### Biaxial strain in its plane as a means of adjusting the maximum zone-centre phonon frequency without LO shift of WS2 (single layer)

We sought the biaxial strain in its plane at which the maximum zone-centre phonon frequency without LO shift of WS2 (single layer) reaches 428.7 cm⁻¹, within 0.6 cm⁻¹, using r2SCAN calculations in VASP 6.6.1. No setting other than -0.8, 0, +0.8 and +1.6 % is accessible to the calculations.

The initial run at 0 % resulted in 437.5 cm⁻¹.

The value was too high, but one run cannot show the direction. We therefore ran a second calculation at +1.6 % and obtained 428.8 cm⁻¹. With 428.8 cm⁻¹ at +1.6 %, the target was reached.